We ask at which biaxial strain in the (001) plane the minimum direct gap of MgPb2TeO6 (Fm-3m) reaches 2.51 eV, within 0.01 eV, and answer this with calculations using PBEsol in the unnamed code. We restrict the runs to -0.75, 0, +0.75 and +1.5 %, and no intermediate settings are computed.

The search starts at -0.75 %, where the result is 2.61 eV.

With the first run at the edge of the range and its value too high, every remaining candidate lies on one side. The search turns to +0.75 % and obtains 2.51 eV.

The value now falls within the tolerance, which ends the search after two runs.